# Finding a match in lattice parameter a among crystals of space group R-3

Here's a search through 9 crystals of space group R-3 for a lattice parameter a of 5.7550 Å (tolerance 0.0300 Å). Each lattice parameter a is a revPBE calculation in SIESTA 5.4.2, done one candidate at a time. For each candidate, the mean atomic mass is already available:

| candidate | mean atomic mass (u) |
|---|---|
| La2BeSnO6 | 50 |
| CaLu2CrO6 | 54 |
| CuSnF6 | 37 |
| LiTaO3 | 47 |
| MgTiO3 | 24 |
| CaLa2SnO6 | 53 |
| La2HgSnO6 | 69 |
| CaSnF6 | 34 |
| CaLa2CrO6 | 47 |

For crystals of space group R-3, earlier results suggest that those with a higher mean atomic mass mostly have a larger lattice parameter a too. That helps narrow down which candidate to try.

Starting with LiTaO3, the calculated lattice parameter a is 5.2892 Å.

Too low means going to a higher mean atomic mass. For La2HgSnO6 (mean atomic mass 69 u) the result is 6.1327 Å.

The linear estimate from the last two results is a mean atomic mass of about 59 u. CaLu2CrO6 comes closest among those left, with 54 u, and gives 5.7371 Å.

It's within the tolerance, so this is the one. Total: three runs.